# Selecting from crystals that contain boron by mean nearest-neighbour distance

The task: find one of 11 crystals that contain boron whose mean nearest-neighbour distance is 1.770 Å, within 0.030 Å. We calculate candidates one by one with MACE-MPA-0 in MACE.

Each candidate comes with a known mean atomic mass, listed below.

| candidate | structure | mean atomic mass (u) |
|---|---|---|
| FeCoB2 | Imma | 34.1 |
| Al2CuB6 | C2/m | 20.3 |
| CaZn5B2N6 | I4/mmm | 33.8 |
| Al2In4B2Sb7As | Amm2 | 91.4 |
| B6As3P2N | P3m1 | 30.5 |
| BPS2O2 | C2 | 23.0 |
| MgBe2B2O6 | Pnnm | 14.5 |
| YNi2B2C | I4/mmm | 40.0 |
| AlBP2 | R3m | 24.9 |
| GaBSbN | Pmn2_1 | 54.1 |
| LaNi3B2 | P6/mmm | 56.1 |

The choice follows a trend from earlier results for crystals that contain boron: a higher mean atomic mass mostly comes with a larger mean nearest-neighbour distance. The search begins with GaBSbN, at a mean nearest-neighbour distance of 1.837 Å. Too high. YNi2B2C has a lower mean atomic mass, 40.0 u. Its result is 1.858 Å. Here the guide does not hold. YNi2B2C moves away from the target, so the mean atomic mass is not the whole story. We go on. We need a lower value, so we move to a lower mean atomic mass. CaZn5B2N6 has 33.8 u and gives 1.762 Å. This crystal fits the target of 1.770 Å. We end the search here.